Which of 12 crystals that contain tin has a band gap of 3.321 eV, within 0.200 eV? Candidates are calculated one at a time, using HSEsol in VASP 6.6.1. The structures were relaxed beforehand with r2SCAN. The mean atomic mass of all candidates is already at hand:

\begin{tabular}{lrr}
\hline
candidate & structure & mean atomic mass (u) \\
\hline
CaMgSn2O6 & R3 & 39.78 \\
SnO2 & I4\_1/amd & 50.24 \\
WSiSn2O8 & R3m & 48.11 \\
MgAg2SnS4 & I-42m & 60.87 \\
NaScSn2O6 & P4/mmm & 40.14 \\
ZnIn2SnO6 & P-6m2 & 50.97 \\
Ba2TiSnO6 & Fm-3m & 53.72 \\
Mg2GeSnO6 & R3 & 33.59 \\
Sn2TeS & P4/mmm & 99.27 \\
Nb6InSn & Pm-3 & 98.87 \\
GeSnO4 & Cmmm & 42.56 \\
Cs2SnPbBr6 & I4/mmm & 107.12 \\
\hline
\end{tabular}

Earlier results for crystals that contain tin show a trend. Those with a higher mean atomic mass mostly have a smaller band gap. This guides the choice.

1. The opening candidate, Cs2SnPbBr6, yields 1.518 eV.
2. This undershoots. The search turns to MgAg2SnS4, whose mean atomic mass is lower at 60.87 u. The result is 1.549 eV.
3. The value lies below the target. A candidate with a lower mean atomic mass is needed. Mg2GeSnO6, at 33.59 u, gives 4.262 eV.
4. By a linear estimate, the target lies near a mean atomic mass of 43.05 u. The next candidate is GeSnO4 (42.56 u), the closest left. It gives 2.795 eV.
5. A straight line through the last two results puts the target at a mean atomic mass of about 39.34 u. Of the remaining candidates, CaMgSn2O6 comes nearest, at 39.78 u. It gives 4.352 eV.
6. The result is too high. Next is NaScSn2O6, with a higher mean atomic mass (40.14 u). It gives 3.146 eV.

This is the crystal sought. The search ends.